This section describes a search for the share of S replaced by Se that brings the lattice parameter a of Cu2HgSiS4 (I-42m) to 5.5356 Å, within 0.0100 Å. All runs use HSE06 in the unnamed plane-wave code. The set of admissible settings is restricted to 0, 25, 50, 75 and 100 %.

The search begins at 100 %, where the result is 5.7504 Å. At the extreme setting used first, the computed value is too high. The remaining settings lie on a single side, and 50 % is taken next. It gives 5.6151 Å. A linear estimate based on the last two results places the target near 21 %. The run is made at the closest available setting, 25 %, and yields 5.5415 Å. As this lies within the tolerance, the search terminates here.

A complete record of the runs described above, in the order of execution, is given below.

| share replaced (%) | a (Å) |
|---|---|
| 100 | 5.7504 |
| 50 | 5.6151 |
| 25 | 5.5415 |